The target was an electron affinity of 2.610 eV, within 0.020 eV, for AlN (wurtzite), to be reached by choosing the thickness of a film with (11-20) faces. The calculations were done with HSE06@PBE in GPAW. The structures used here had first been relaxed with PBE. Runs were possible only at 4.7, 6.3, 7.8 and 9.4 Å.

A first run was made at 6.3 Å, giving 2.727 eV. The value exceeded the target, and one run alone gave no direction. A run at 7.8 Å followed and gave 2.615 eV. The result matched the target of 2.610 eV within the tolerance, and no further runs were made.